At which pressure does the lattice parameter b of FeC5O5 (C2/c) reach 6.69 Å, within 0.02 Å? This is answered with rVV10 calculations in the unnamed code. Possible runs are restricted to the settings 0, 1, 2 and 3 GPa.

The first run, at 1 GPa, gives 6.53 Å.

The value so far is too low. Since pressure usually shortens the lattice parameters, the next setting should lie on the side that corrects this, so the next run uses 0 GPa. It gives 6.68 Å.

This is within the tolerance, so the search stops here.